Searching crystals that contain nitrogen for a given band gap

Task: among 14 crystals that contain nitrogen, find one with a band gap of 1.917 eV, within 0.100 eV. The band gap is calculated one candidate at a time with HSE06@PBE in GPAW 26.7.0. Before these calculations, all structures had been relaxed with PBEsol.

Each candidate comes with a known mean atomic mass, as follows:

| candidate | mean atomic mass (u) |
|---|---|
| MgGeN2 (I-42d) | 31.2 |
| CdGeN2 (R-3m) | 53.3 |
| LiH2N (I-4) | 5.7 |
| Ge3Sn3N8 (P-6) | 49.0 |
| Hf2SiGe3N8 (Cm) | 51.1 |
| Y2AlN3 (R3) | 41.1 |
| BaSrNF (R3m) | 64.5 |
| ZrWN2O2 (Pc) | 55.8 |
| ZrHf5N8 (I-4) | 78.3 |
| ZnAl2GeN4 (Pm) | 31.0 |
| GaAlN2 (R-3m) | 31.2 |
| Y3Si6N11 (P4bm) | 29.5 |
| NaPN2 (I-42d) | 20.5 |
| AlGa2N3 (R3) | 34.7 |

The choice rests on earlier results for crystals that contain nitrogen. There, the band gap is mostly smaller where the mean atomic mass is higher. To begin, ZnAl2GeN4 was calculated. It gives 3.022 eV. Too high. A crystal with a higher mean atomic mass comes next: Ge3Sn3N8, at 49.0 u. It gives 1.998 eV. This is the crystal that was looked for.